This search goes through 11 films with (110) faces to find an ionisation energy of 5.439 eV within 0.090 eV. The calculations use r2SCAN in the unnamed code, one candidate at a time. We list the band gap of the candidates in the table below. The values are taken from earlier calculations.

| candidate | crystal structure | film | band gap (eV) |
|---|---|---|---|
| HfCu2Se3(110) | C2/m | 3.7 Å | 1.29 |
| ZnBeTe2(110) | I-42d | 4.1 Å | 3.03 |
| Li2S(110) | antifluorite | 6.1 Å | 3.66 |
| YSc2N3(110) | I4/mmm | 9.3 Å | 0.45 |
| AuSbTe(110) | C2/c | 4.2 Å | 0.87 |
| AlAgSe2(110) | I-42d | 6.4 Å | 1.95 |
| Pb2SeS(110) | P4mm | 9.2 Å | 1.20 |
| Sn(110) | diamond | 9.5 Å, H-capped | 0.78 |
| NbVO4(110) | I4_1md | 9.4 Å | 0.44 |
| Ga2Ag2TeS3(110) | – | 8 Å, Te at the surface | 2.12 |
| ThPdSn(110) | half-Heusler | 9.5 Å | 0.24 |

Earlier results for films with (110) faces show that those with a larger band gap mostly have a higher ionisation energy. This guides the choice among the candidates.

1. The search starts with Sn(110), which gives 4.656 eV.
2. This result is too low, so the next candidate should have a larger band gap. It is AlAgSe2(110), with a band gap of 1.95 eV, and gives 6.104 eV.
3. A straight line through the last two results puts the target at a band gap of about 1.41 eV. Of the remaining candidates, HfCu2Se3(110) comes nearest, with 1.29 eV. It gives 5.607 eV.
4. A linear estimate from the last two results places the target near a band gap of 1.07 eV. The closest remaining candidate is Pb2SeS(110), at 1.20 eV, which gives 4.685 eV.

By the search rule and the results so far, the wanted crystal should have a band gap from 1.20 eV to 1.29 eV. Among the untried candidates, none has a band gap in this range. The search therefore ends here. The closest result is 5.607 eV, obtained for HfCu2Se3(110).